Target: a mean nearest-neighbour distance of 2.4331 Å for Al4As3P (Pmm2), within 0.0010 Å. The setting varied is biaxial strain in the (001) plane, and each run is carried out with PBEsol in VASP 6.6.1. Only the settings 0, +1, +2 and +3 % are available for runs in this workflow.

We start at 0 %, which gives 2.4170 Å. Because stretching a crystal usually moves its atoms apart and the current value is too low, the workflow selects +2 % as the next setting. It returns 2.4328 Å. That is within the tolerance of the target value, and no further runs are needed.